The goal is a crystal with a density of 12.38 g/cm³. A deviation of up to 0.30 g/cm³ is accepted. There are 12 crystals that contain tungsten to choose from. We calculate them one by one with HSE06 in the unnamed plane-wave code. The table below gives the known mean atomic mass of each candidate.

| candidate | structure | mean atomic mass (u) |
|---|---|---|
| W6Si2Ge | P-62m | 136.87 |
| TiWSi2Ge2 | F222 | 72.19 |
| CoNi2W2Si4 | P3m1 | 72.93 |
| Ti2W2SiGe | P4mm | 94.02 |
| CaWO4 | I4_1/a | 47.99 |
| Ru8W | I4/mmm | 110.27 |
| MgWN2 | P6_3/mmc | 59.04 |
| TaW2Mo3 | P4/mmm | 139.41 |
| NbW | Cmmm | 138.37 |
| Hf3WO8 | Immm | 70.61 |
| GaWS4 | C2/m | 63.63 |
| ZrW2MoN2 | Amm2 | 97.14 |

In earlier results for crystals that contain tungsten, the mean atomic mass and the density mostly rise together. A higher mean atomic mass thus points to a higher density. This guides the choice. For MgWN2, the first candidate, the density is 10.23 g/cm³. The value falls short of the target. A higher mean atomic mass is called for. CoNi2W2Si4 has 72.93 u and gives 8.80 g/cm³. The result for CoNi2W2Si4 moved away from the target. This goes against the rule of thumb. So the mean atomic mass is not all that counts. The search goes on. Since the result is too low, Ru8W comes next. Its mean atomic mass of 110.27 u is higher. The calculation gives 13.51 g/cm³. By a straight line through the last two results, the target needs a mean atomic mass of about 101.31 u. We pick ZrW2MoN2, whose mean atomic mass of 97.14 u is closest. It gives 12.42 g/cm³. This meets the target of 12.38 g/cm³, so the search ends here.